## Which of the crystals with the cubic Laves structure has the wanted density of states near the Fermi level

This search covers 12 crystals with the cubic Laves structure. The target density of states near the Fermi level is 1.018 states/eV per atom, with a tolerance of 0.050 states/eV per atom. One candidate at a time is calculated with PBEsol, using GPAW. The table below gives the volume per atom for each candidate. These values come from earlier calculations.

| candidate | volume per atom (Å³) |
|---|---|
| NbOs2 | 15.63 |
| ScIr2 | 16.35 |
| CaAl2 | 20.94 |
| ZrMo2 | 17.78 |
| Co2Mo | 11.69 |
| LuFe2 | 14.47 |
| TiV2 | 14.50 |
| Li2Mg | 19.75 |
| ZrNi2 | 13.53 |
| NaHg2 | 25.08 |
| YAl2 | 19.83 |
| YNi2 | 14.72 |

Within crystals with the cubic Laves structure, crystals with a larger volume per atom mostly show a lower density of states near the Fermi level. This comes from earlier results. It guides which candidate we try.

The first candidate is CaAl2. Its density of states near the Fermi level comes out at 0.470 states/eV per atom. This is below the target. A smaller volume per atom should help. ZrMo2 has a volume per atom of 17.78 Å³, and its result is 0.558 states/eV per atom. Since the result is too low, the next candidate has a smaller volume per atom. It is YNi2, whose volume per atom is 14.72 Å³. The calculation gives 0.529 states/eV per atom. The result for YNi2 is further from the target than before. This runs against the rule of thumb. Other factors besides the volume per atom play a part. The search continues. Since the result is too low, the next candidate has a smaller volume per atom. It is Co2Mo, whose volume per atom is 11.69 Å³. The calculation gives 1.654 states/eV per atom. A straight line through the last two results puts the target at a volume per atom of about 13.40 Å³. Among the remaining candidates, ZrNi2 comes nearest, at 13.53 Å³. It gives 1.010 states/eV per atom. The search is complete. ZrNi2 reaches 1.010 states/eV per atom, within the tolerance.